Effect of share of Ta replaced by Nb on the density of Ta2O5 (Cm)

The question is at which share of Ta replaced by Nb the density of Ta2O5 (Cm) reaches 6.0 g/cm³, within 0.2 g/cm³. We answer it with r2SCAN calculations in VASP. Only the settings 0, 33.3, 66.7, 83.3 and 100 % can be used here, so any value in between has to be judged from these runs.

The first run, at 33.3 %, gives 7.0 g/cm³.

Since the value is too high and one run says nothing about direction, we add a run at 66.7 %, which yields 6.0 g/cm³.

That result is close enough to the target, and the search ends.